### Crystals of three elements: finding a crystal by its minimum direct gap

Among 12 crystals of three elements, find one with a minimum direct gap of 0.8 eV to within 0.2 eV. Each candidate needs its own PBE calculation in GPAW. The calculations used structures already relaxed with a different method, r2SCAN. For each candidate we already have the mean atomic mass:

| candidate | structure | mean atomic mass (u) |
|---|---|---|
| ZnCdTe2 | R3m | 108.25 |
| NaBrO3 | R3m | 30.18 |
| CaTiO3 | cubic perovskite | 27.19 |
| MgCd2Te3 | Cmc2_1 | 105.32 |
| Li3AuO | Pm-3m | 46.76 |
| BPO4 | P3_121 | 17.63 |
| Si3CO8 | Fmm2 | 18.69 |
| ZrGeO4 | P-4m2 | 37.98 |
| SiGeO4 | P2_1 | 27.45 |
| CaZn2As2 | P-3m1 | 64.14 |
| ZrGeO4 | I4_1/a | 37.98 |
| ZnSnO3 | R3c | 46.42 |

Among crystals of three elements, a higher mean atomic mass mostly goes with a smaller minimum direct gap. We use this to choose the next candidate. SiGeO4 comes first. Its minimum direct gap is 4.8 eV. That is too high. So we pick a crystal with a higher mean atomic mass: CaZn2As2, whose mean atomic mass is 64.14 u. It gives 0.5 eV. The value falls short. We choose Li3AuO next, since its mean atomic mass, 46.76 u, is lower. It gives 0.8 eV. That matches 0.8 eV. The search ends after three runs.